Calculations with GFN1-xTB in tblite were used to find the strain along [001] under uniaxial stress at which B2PN (Cm) has a uniaxial stress of -8.449 GPa, within 0.900 GPa. The accessible settings are restricted to -2.4, -1.2, +1.2 and +2.4 %.

The first run, at +1.2 %, gave 4.704 GPa. So far the result is too high. It is known that more stretching needs more tensile stress. The search therefore moves to -1.2 %. There the value is -4.476 GPa.

From the last two runs, a linear estimate puts the target at about -2.2 %. The run at the nearest setting, -2.4 %, yielded -8.697 GPa. This meets the tolerance. In total, the search required three runs.